Finding the biaxial strain in the (001) plane that gives MnFeNi2 (I-4m2) the desired density

Calculations with PBEsol in VASP were used to determine at which biaxial strain in the (001) plane the density of MnFeNi2 (I-4m2) comes to 8.335 g/cm³, within 0.009 g/cm³. Runs are available at 0, +1.2, +2.4 and +3.6 % and at no other settings, which means the setting in question can only be one of these.

The initial run is made at 0 % and gives 8.466 g/cm³. It is known that stretching a crystal usually lowers its density. With the current value too high, this pointed the search toward +2.4 %, and the run there gave 8.331 g/cm³. This lies within the tolerance, so the search ends here after two runs.